Which pressure brings the density of Al6CuPt (P4/mmm) to 5.779 g/cm³, within 0.030 g/cm³? Calculations with EAM in LAMMPS can answer this. Please keep in mind that only 0, 3, 6 and 12 GPa can be computed. Intermediate settings are not accessible.

At 0 GPa, the calculation gives 5.722 g/cm³. Because pressure raises the density, and the current value is too low, the appropriate next step is 6 GPa. The run there gives 6.008 g/cm³. The next setting, 3 GPa, lies between 0 GPa and 6 GPa, whose results bracket the target. It gave 5.870 g/cm³. Between 0 GPa and 3 GPa, two adjacent settings, the result passes the target of 5.779 g/cm³, but neither lies within the tolerance. The search therefore concludes without a match. The nearest result is that of 0 GPa, at 5.722 g/cm³, and a straight line between the two results suggests the target would be reached at approximately 1.2 GPa.